Here we want to know what strain along [100] under uniaxial stress brings the transverse strain of Pb2BrClF2 (P4mm) to -0.9 %, within a tolerance of 0.1 %. Each step is a calculation with PBE using VASP. Before you choose, check which settings are available. The calculations exist only for -3, -1.5, +1.5 and +3 %.

To begin, a run at -3 % yields 1.5 %. So far the value is too high. Since a crystal that is stretched in one direction usually shrinks across it, the next setting should lie on the side this points to, so we try +1.5 %. It gives -0.7 %. Since the last step helped but did not go far enough, we continue to +3 %, which yields -1.3 %. Here no available setting hits the target. Between +1.5 % and +3 %, two neighbours, the results fall on either side of -0.9 %, and both miss the tolerance. The nearest result comes from +1.5 %: -0.7 %. A straight-line estimate puts the target at about +2.0 %.